# Volume per atom of crystals that contain aluminium: selection of a candidate

Which of 12 crystals that contain aluminium has a volume per atom of 22.1 Å³, within 0.4 Å³? Candidates are calculated one at a time with PBEsol in GPAW 26.7.0. The following table gives the known mean atomic mass of every candidate.

| candidate | structure | mean atomic mass (u) |
|---|---|---|
| InAlN2 | Pna2_1 | 42.45 |
| Al2SbAs | P-6m2 | 62.66 |
| Al4CuAu | I422 | 61.41 |
| AlCuBi2P2 | C2 | 95.07 |
| ScAlN2 | C2/m | 24.99 |
| AlSb | NiAs type | 74.37 |
| Al3GaB2As6 | P31m | 51.82 |
| GaAlN2 | P3m1 | 31.18 |
| Al3In | Cu3Au type | 48.94 |
| Y2ScAlO6 | R-3 | 34.57 |
| AlPt3 | I4/mcm | 153.06 |
| Zr5AlSn3 | P6_3/mcm | 93.25 |

The choice was guided by earlier results for crystals that contain aluminium, in which a higher mean atomic mass mostly comes with a larger volume per atom. For the first candidate, InAlN2, the result is 12.7 Å³. Too low a value calls for a higher mean atomic mass. The next candidate, AlCuBi2P2 with 95.07 u, gives 21.9 Å³. This crystal is therefore the one that was looked for.